# Picking out a crystal of wanted electron affinity from films with (11-20) faces

We search 14 films with (11-20) faces for one with an electron affinity of 1.925 eV, within 0.100 eV, computing candidates one by one with LAK in VASP 6.6.1. Before these calculations, the crystal structures were relaxed with PBEsol. Below, each candidate is listed with its band gap from earlier calculations.

| candidate | crystal structure | film | band gap (eV) |
|---|---|---|---|
| CsInO2(11-20) | P6_3/mmc | 3.4 Å | 2.7 |
| Al3Sb2As(11-20) | P3m1 | 10.6 Å | 1.0 |
| Al2PN(11-20) | P3m1 | 6.9 Å | 2.2 |
| GeS(11-20) | R3m | 22.6 Å | 0.7 |
| Rb3Sr3C3S2O7F3(11-20) | – | 8 Å, S at the surface | 3.5 |
| Cd5Te2SeS2(11-20) | R3m | 6.5 Å | 2.0 |
| HgCdTe2(11-20) | – | 9 Å, Te at the surface | 1.3 |
| Cd2SeS(11-20) | P3m1 | 8.4 Å | 2.4 |
| BiSb(11-20) | R3m | 6.7 Å | 0.3 |
| GaAlN2(11-20) | P3m1 | 9.4 Å | 2.9 |
| CdHgTeSe(11-20) | – | 9 Å, Se at the surface | 1.1 |
| AlGaPN(11-20) | P3m1 | 5.3 Å | 1.6 |
| Ga4InP5(11-20) | R3m | 5.9 Å | 0.9 |
| MgSnN2(11-20) | P3m1 | 5.1 Å | 0.6 |

Among films with (11-20) faces, a larger band gap has mostly gone with a smaller electron affinity in earlier results, and the search uses this as a guide.

Starting from GeS(11-20), the calculated electron affinity is 3.813 eV.

The value lies above the target. Next is CsInO2(11-20), whose band gap of 2.7 eV is larger, and it gives 1.860 eV.

Here the search ends, since this is the crystal that was looked for.